**Target maximum zone-centre phonon frequency without LO shift across crystals of three elements**

Among 9 crystals of three elements, one with a maximum zone-centre phonon frequency without LO shift of 245.3 cm⁻¹, within 4.0 cm⁻¹, is sought. Each candidate gets a separate optB88-vdW calculation in VASP. Earlier calculations provide these volumes per atom for the candidates:

\begin{tabular}{lrr}
\hline
candidate & structure & volume per atom (Å³) \\
\hline
Pb3SeS2 & P-3m1 & 27.712 \\
TiPtSi & half-Heusler & 17.125 \\
SnPbC2 & P-4m2 & 17.737 \\
ZrPtSi & half-Heusler & 19.281 \\
HfPtSi & half-Heusler & 18.940 \\
Ba2AuAs & Heusler & 31.537 \\
HfAlAu & half-Heusler & 20.537 \\
TiNbAl2 & Heusler & 16.476 \\
NaLuSe2 & R-3m & 24.628 \\
\hline
\end{tabular}

In earlier results for crystals of three elements, those with a larger volume per atom mostly have a lower maximum zone-centre phonon frequency without LO shift. The choice of candidate follows this trend.

First calculated is TiPtSi: 280.7 cm⁻¹.

A larger volume per atom should lower the result, so ZrPtSi (19.281 Å³) follows and gives 253.2 cm⁻¹.

Drawing a straight line through the two latest points gives a volume per atom near 19.900 Å³, so HfAlAu (20.537 Å³) is next. It gives 247.6 cm⁻¹.

This crystal fits the target, and no further candidates are needed.